The question here is simple: which strain along [111] under uniaxial stress gives SiC (zinc blende) a density of 3.231 g/cm³, to within 0.008 g/cm³? We answer it step by step with PET-OMat-S calculations in UPET. Runs are possible at -3, -1.5, 0, +1.5 and +3 %, and at no other settings in between or beyond these.

Our first calculation is at 0 %. The result is 3.178 g/cm³. At the moment the value is too low. It helps to recall that stretching a crystal usually lowers its density. Following this, we choose −1.5 %, and the result is 3.216 g/cm³. The direction was right and the step too small, so we try −3 % next. It gives 3.254 g/cm³. The search stops here without a setting that works. For −3 % and −1.5 %, which sit side by side among the available settings, the results lie either side of 3.231 g/cm³ but both fall outside the tolerance. The better of the two is −1.5 %, at 3.216 g/cm³. A straight line between them crosses the target at about −2.1 %.